# Searching crystals that contain selenium for a target maximum zone-centre phonon frequency without LO shift

Among 11 crystals that contain selenium, the crystal with a maximum zone-centre phonon frequency without LO shift of 333.53 cm⁻¹, within 10.00 cm⁻¹, was searched for by calculating candidates individually with r2SCAN in the unnamed plane-wave code. For reference, the previously calculated mean nearest-neighbour distance of each candidate is given in the table.

```
candidate           mean nearest-neighbour distance (Å)
SiSe2 (P3_221)                                   2.2970
LiNbSe3 (R3c)                                    2.4709
AlAgSe2 (P6_3/mmc)                               2.4923
ZnBeTeSe (Pmm2)                                  2.3851
MgZnSe2 (R3m)                                    2.4905
Cu2Se (Pn-3m)                                    2.2414
TlAgSe (Pnma)                                    2.8627
La2Se3 (P-3m1)                                   3.0016
ZnSe (P6_3mc)                                    2.4528
HgSe (zinc blende)                               2.6775
InCuSe2 (I-42d)                                  2.4719
```

In previous work on crystals that contain selenium, crystals with a larger mean nearest-neighbour distance were found for the most part to have a lower maximum zone-centre phonon frequency without LO shift. This observation informed the order in which candidates were examined. We began with InCuSe2, for which the maximum zone-centre phonon frequency without LO shift was calculated to be 210.63 cm⁻¹. To raise the value, a candidate with a smaller mean nearest-neighbour distance was selected. Cu2Se, with 2.2414 Å, gave 333.52 cm⁻¹. This crystal thus satisfies the target of 333.53 cm⁻¹ and concludes the search.